The question was which of 11 crystals of space group I-4 that contain oxygen has a minimum direct gap of 4.16 eV, to within 0.10 eV. I calculated the minimum direct gap for one candidate at a time with HSE06 in VASP. The structures had already been relaxed with PBEsol before any of these calculations.

The mean atomic mass of every candidate is already known and is listed below.

<table>
<tr><th>candidate</th><th>mean atomic mass (u)</th></tr>
<tr><td>BaSrHfTiO6</td><td>54.73</td></tr>
<tr><td>AlPO4</td><td>20.33</td></tr>
<tr><td>ZrHfTiSiO8</td><td>39.47</td></tr>
<tr><td>ZnSO4</td><td>26.91</td></tr>
<tr><td>BPO4</td><td>17.63</td></tr>
<tr><td>BiAsO4</td><td>57.98</td></tr>
<tr><td>BaSrW2O8</td><td>60.05</td></tr>
<tr><td>LiAuRe2O8</td><td>58.69</td></tr>
<tr><td>BaCdWMoO8</td><td>54.79</td></tr>
<tr><td>Zr2HfTiO8</td><td>44.73</td></tr>
<tr><td>ScHf2TaO8</td><td>59.24</td></tr>
</table>

I chose candidates with one trend in mind: in earlier results for crystals of space group I-4 that contain oxygen, those with a higher mean atomic mass tend to have a smaller minimum direct gap.

First up was Zr2HfTiO8, at 5.20 eV. That is too high, so the next candidate had a higher mean atomic mass: BaSrHfTiO6, at 54.73 u. It gave 4.13 eV. So this is the crystal in question, and the search ended after two runs.